## The pressure required for a set volume per atom in HfTiSn2O6 (I4mm)

Which pressure gives HfTiSn2O6 (I4mm) a volume per atom of 12.392 Å³, to within 0.050 Å³? Calculations with PBEsol in VASP 6.6.1 are used to find out. Consider only 0, 4, 8 and 12 GPa, since runs at any other setting are not possible here.

At 12 GPa, the calculation yields 12.126 Å³.
The value so far is too low. Since pressure lowers the volume per atom, the next setting is 4 GPa. It gives 12.702 Å³.
From the last two runs, a linear estimate gives 8.3 GPa. The run at the nearest setting, 8 GPa, yields 12.391 Å³.
The target is met at 8 GPa, where the calculation gives 12.391 Å³. This required three runs.